Here the aim is to adjust the pressure until the density of Hf2Sn2TeS7 (Cm) comes within 0.1 g/cm³ of 5.7 g/cm³. Each run is a calculation with r2SCAN in VASP 6.6.1. Only the settings 0, 2, 4 and 6 GPa are available for the calculations.

At 0 GPa, the calculated value is 5.3 g/cm³. Our result is too low, and we use what is known to decide the next step. As pressure raises the density, the appropriate setting is 2 GPa. With it we obtain 5.5 g/cm³. A linear estimate from the last two runs places the target near 4.0 GPa. The closest setting we can use is 4 GPa, and there the result is 5.7 g/cm³. With this result the target is met within the tolerance. In total the search required three runs.

All of the calculations described above are gathered below, listed in the order in which they were made.

| pressure (GPa) | density (g/cm³) |
|---|---|
| 0 | 5.3 |
| 2 | 5.5 |
| 4 | 5.7 |